**Selection of crystals that contain lutetium by longitudinal speed of sound**

Which of 10 crystals that contain lutetium has a longitudinal speed of sound of 4.0 km/s, within 0.1 km/s? The longitudinal speed of sound is calculated for one candidate at a time with SevenNet-l3i5 in SevenNet. For each candidate the mean atomic mass is known beforehand:

| candidate | structure | mean atomic mass (u) |
|---|---|---|
| LuYF6 | P2/m | 47 |
| Lu2Pb2O7 | C2/m | 80 |
| Lu3GaO6 | R-3 | 69 |
| LuTaO4 | Cmmm | 70 |
| Lu4MgHgS8 | F-43m | 84 |
| LuYTa2O8 | C2 | 63 |
| LuNbGe2O8 | I-4m2 | 45 |
| LuAl2 | cubic Laves | 76 |
| La2LuScO6 | P-6m2 | 59 |
| Lu2Mn2O7 | Fd-3m | 52 |

For crystals that contain lutetium, earlier results indicate that the longitudinal speed of sound mostly falls as the mean atomic mass rises: a higher mean atomic mass usually means a lower longitudinal speed of sound. This informs the selection.

1. The first candidate, Lu3GaO6, gives a longitudinal speed of sound of 5.3 km/s.
2. The value is too high. Lu4MgHgS8 is calculated next, because its mean atomic mass of 84 u is higher. The result is 4.1 km/s.

The search ends here, as this crystal fulfils the requirement.